The aim is to find, among 11 crystals of two elements, one whose density comes to 7.844 g/cm³, within 0.200 g/cm³. I ran PBE+D3(BJ) in the unnamed plane-wave code for one candidate at a time. For all candidates the mean atomic mass was known beforehand, as listed here.

<table>
<tr><th>candidate</th><th>structure</th><th>mean atomic mass (u)</th></tr>
<tr><td>SnSe</td><td>CsCl type</td><td>99</td></tr>
<tr><td>RbSi2</td><td>P4/mmm</td><td>47</td></tr>
<tr><td>SnAs</td><td>rock salt</td><td>97</td></tr>
<tr><td>MgH2</td><td>rutile</td><td>9</td></tr>
<tr><td>KF</td><td>rock salt</td><td>29</td></tr>
<tr><td>RbBr</td><td>CsCl type</td><td>83</td></tr>
<tr><td>SnTe3</td><td>Fm-3m</td><td>125</td></tr>
<tr><td>TaN</td><td>P6/mmm</td><td>97</td></tr>
<tr><td>SiS2</td><td>2H-MoS2 type</td><td>31</td></tr>
<tr><td>RbH</td><td>rock salt</td><td>43</td></tr>
<tr><td>La2O3</td><td>P-3m1</td><td>65</td></tr>
</table>

Earlier results show that, among crystals of two elements, a higher mean atomic mass mostly goes with a higher density. This guided which candidate I tried next.

First I calculated KF and got 2.524 g/cm³. Too low. I picked RbBr next, with a higher mean atomic mass of 83 u, and obtained 3.964 g/cm³. That is too low, so I moved to a crystal with a higher mean atomic mass: SnTe3, at 125 u. It gave 7.959 g/cm³. This crystal is the one I was looking for, so the search ends here.